**A target band gap among crystals of space group Pmm2**

Among 11 crystals of space group Pmm2, we look for a band gap of 1.4 eV within 0.1 eV, computing each candidate with PBE in Quantum ESPRESSO.

For each candidate we already know the mean atomic mass, given below:

```
candidate    mean atomic mass (u)
PbSnS2                      97.51
MgCd2HgSe4                  95.70
LuSc6AlN8                   36.48
BaSrZrTiO6                  46.00
KNaPbPN                     62.85
Al3Ga3As2P4                 46.99
Cu5Ag7Sn3Sb                 96.92
MgCuPBr                     49.68
AgPtMo2                    123.71
AuSn2BiO6                   73.94
Al4SbAs3                    56.81
```

Among crystals of space group Pmm2, a higher mean atomic mass has mostly gone together with a smaller band gap in earlier results, and the search makes use of this.

1. The first candidate is BaSrZrTiO6, and its band gap comes out as 2.5 eV.
2. This is too high, so we take a crystal with a higher mean atomic mass next: MgCd2HgSe4, whose mean atomic mass is 95.70 u. It gives 0.4 eV.
3. A linear estimate from the last two results places the target near a mean atomic mass of 72.03 u. We take AuSn2BiO6, the closest remaining candidate at 73.94 u, and obtain 0.5 eV.
4. Since the result is too low, we go to a lower mean atomic mass: Al3Ga3As2P4, at 46.99 u, gives 1.4 eV.

That is within the tolerance, so the search has found its crystal.